# Screening of crystals that contain selenium for a prescribed effective electron mass

Target: effective electron mass of 0.279 mₑ, tolerance 0.002 mₑ. Candidates: 8 crystals that contain selenium. Method: PBE+D4. Program: VASP 6.6.1. Calculations are made one candidate at a time. Atomic positions and cell parameters were taken from a preceding PBE+D3(BJ) relaxation.

Values of band gap for all candidates are available from earlier calculations and are given in the table.

<table>
<tr><th>candidate</th><th>structure</th><th>band gap (eV)</th></tr>
<tr><td>GaIn3Se3S</td><td>Cm</td><td>0.51</td></tr>
<tr><td>Ga3InSe3S</td><td>P3m1</td><td>0.57</td></tr>
<tr><td>In4Se3S</td><td>P3m1</td><td>0.40</td></tr>
<tr><td>Ga2TeSe</td><td>P3m1</td><td>0.31</td></tr>
<tr><td>BiSbSe2I2</td><td>P2_1/m</td><td>1.25</td></tr>
<tr><td>Ga2In2Se3S</td><td>P3m1</td><td>0.57</td></tr>
<tr><td>Ga4TeSe3</td><td>P3m1</td><td>0.43</td></tr>
<tr><td>Ga3InSe4</td><td>P3m1</td><td>0.61</td></tr>
</table>

The choice is guided by earlier results for crystals that contain selenium: in these, the effective electron mass is mostly larger where the band gap is larger.

Starting with Ga2In2Se3S, the calculation yields an effective electron mass of 0.100 mₑ.

The value is too low. BiSbSe2I2, with its larger band gap of 1.25 eV, is calculated next and yields 0.279 mₑ.

The search is complete: the crystal sought has been identified after two runs.